A search among crystals that contain mercury for a prescribed Debye temperature

The question addressed here is which of 9 crystals that contain mercury has a Debye temperature of 133 K, within 3 K. The Debye temperature is calculated with SevenNet-l3i5 in SevenNet, one candidate at a time.

The mean nearest-neighbour distance of each candidate is known from earlier calculations and is listed below.

```
candidate   structure  mean nearest-neighbour distance (Å)
CdHg4Se5         Imm2                                2.707
ZnHgS2           P3m1                                2.425
Mg2Hg3O5         Imm2                                2.083
Mg2Hg3S5         Imm2                                2.509
Hg3TeSe2         Imm2                                2.744
Mg2Hg3Se5        Imm2                                2.645
La2HgSnO6         R-3                                2.188
Hg5Te4S           R3m                                2.794
MgZnHg2Se4      I-42m                                2.599
```

Earlier results for crystals that contain mercury show that those with a larger mean nearest-neighbour distance mostly have a lower Debye temperature. This guides the choice of candidates. For Mg2Hg3O5, the first candidate, the calculated Debye temperature is 216 K. With the value too high, CdHg4Se5 is chosen next for its larger mean nearest-neighbour distance of 2.707 Å. Its result is 143 K. A straight line through the last two results puts the target at a mean nearest-neighbour distance of about 2.792 Å. Of the remaining candidates, Hg5Te4S comes nearest (2.794 Å), and it gives 129 K. A straight line through the last two results puts the target at a mean nearest-neighbour distance of about 2.769 Å. Hg3TeSe2 comes nearest among those left, at 2.744 Å. It gives 132 K. Having reached the target after four runs, the search ends with this crystal.